Here we search for the shear strain between [010] and [100] that gives Fe4CoNi (Amm2) a mean nearest-neighbour distance of 2.4607 Å, to within 0.0002 Å. The calculations are done with MEAM, using LAMMPS 22 Jul 2025. We cannot choose any setting we like here. The only ones we can run are 0, +0.75, +1.5 and +2.25 %.

The first run, at 0 %, gives 2.4614 Å.

With +0.75 %, the next run gives 2.4608 Å. We chose this setting because the first run, made at one end of the range, gave a value that was too high, which leaves only the settings on one side.

This is close enough to the target of 2.4607 Å, so the search ends after two runs.